The aim is to find the biaxial strain in the (0001) plane at which FeNiPt (P3m1) has a volume per atom of 13.141 Å³, to within 0.020 Å³. Runs are made with SevenNet-l3i5 in SevenNet. The calculations are limited to 0, +1, +2 and +3 %, and no other settings are possible.

A first calculation at +1 % gives 12.815 Å³. Current value: too low. Because stretching a crystal usually gives it more volume, the search moves toward +2 %. Result: 12.985 Å³. A linear estimate through the two latest runs points to about +2.9 %. Taking the nearest setting, +3 %, we obtain 13.139 Å³. That is close enough to the target 13.141 Å³, and the search ends after three runs.